## Setting the film height of TaS2 (single layer) by varying the biaxial strain in its plane

Which biaxial strain in its plane gives TaS2 (single layer) a film height of 3.074 Å, allowing 0.005 Å? The answer comes from calculations with PBEsol, run in GPAW. Runs can only be done at -2.4, -1.2, 0, +1.2 and +2.4 %. Nothing in between is available.

Starting at +1.2 %, the calculation returns 3.096 Å. This is too high, and a single run does not show which way to go. A second run at -1.2 % gives 3.147 Å. A straight line through the last two runs reaches the target at about +2.2 %. The nearest available setting is +2.4 %, which gives 3.071 Å. This meets the tolerance, which ends the search after three runs.